At which pressure does the electronic permittivity of SrTiO3 (cubic perovskite) come to 6.29, within 0.01? I answered this with PBE calculations in VASP. The available settings are 0, 4, 8, 12 and 16 GPa. No runs are possible between or beyond these values.

The first run, at 0 GPa, gave 6.34. Starting from the extreme setting gave a result above the target, so there was only one direction left to go. I moved to 8 GPa, and the result was 6.25. Drawing a straight line through the last two results, I expected the target near 4.4 GPa. The closest setting I could use was 4 GPa, which gave 6.29. Since this lies within the tolerance, no further runs were needed. The search took three runs in total.